Search over biaxial strain in the (111) plane for a target volume per atom in GdBi (rock salt)

The target is a volume per atom of 33.076 Å³ for GdBi (rock salt), with a tolerance of 0.050 Å³. We vary the biaxial strain in the (111) plane and compute each setting with PET-OMat-S in UPET. Runs are possible only at -1.6, -0.8, 0, +0.8 and +1.6 %, and the search therefore stays within this set.

Starting at -0.8 %, we find 32.811 Å³. The current value is too low. Since stretching a crystal usually gives it more volume, the search moves to 0 %, which gives 33.067 Å³. With this result inside the tolerance around the target of 33.076 Å³, the search concludes after two runs.